**Adjusting the share of Y replaced by Sc to reach a wanted band gap in YPtSb (half-Heusler)**

The band gap of YPtSb (half-Heusler) depends on the share of Y replaced by Sc. We look for the share of Y replaced by Sc at which it equals 0.495 eV, within 0.020 eV. All runs use PBEsol in VASP 6.6.1. Only the settings 0, 25, 50, 75 and 100 % are available for the calculations.

Start with a run at 50 %. This gives 0.609 eV. We are above the target. To find the direction, we make a second run at 25 %. It yields 0.501 eV. The result agrees with the target 0.495 eV within the tolerance. We stop after two runs.